**Finding a target elastic constant C12 in crystals that contain oxygen**

We search 12 crystals that contain oxygen for one with an elastic constant C12 of 25.42 GPa, within 4.00 GPa. Each candidate is calculated separately with PBEsol in VASP.

For each candidate, the formation energy is known from earlier calculations:

| candidate | formation energy (eV/atom) |
|---|---|
| Y3AlO6 (R3) | -3.45 |
| SiGeO4 (F-43m) | -2.22 |
| SrMnTeO6 (P312) | -1.93 |
| K4SnO4 (P-43m) | -1.36 |
| TiSi2SnO8 (I-4m2) | -2.56 |
| Al2O3 (R-3) | -3.08 |
| Cs2HgS2O6 (R-3m) | -1.44 |
| YGaO3 (cubic perovskite) | -2.57 |
| Zn2SnO4 (spinel) | -1.50 |
| Sc3GaO (Pm-3m) | -1.63 |
| CaZn3O4 (I-42m) | -1.82 |
| CsNaNb2O6 (P4/mmm) | -2.48 |

Among crystals that contain oxygen, formation energy and elastic constant C12 mostly move in opposite directions: a higher formation energy tends to mean a lower elastic constant C12. This guides our choice.

We calculate SiGeO4 first and get 117.48 GPa. Too high. Next is K4SnO4, whose formation energy is higher, at -1.36 eV/atom. The result is 26.76 GPa. This crystal is the one we were looking for.